Calculations with PBEsol, run in GPAW, can tell us at which share of Sn replaced by Ge the lattice parameter b of Si3Sn3N8 (Pm) comes to 3.1048 Å, within a tolerance of 0.0070 Å. Only the following settings can be computed: 0, 33.3, 66.7 and 100 %.

The first run, at 0 %, gives 3.1427 Å.
The first run already used a setting at one end of the available range, and its result came out too high. That leaves only settings on one side to try, so the next run uses 66.7 %. It gives 3.0561 Å.
A linear estimate from the last two runs puts the target near 29 %. The nearest setting we can use is 33.3 %, and it yields 3.1039 Å.
The value now falls within the accepted range around the target, so the search is complete after three runs.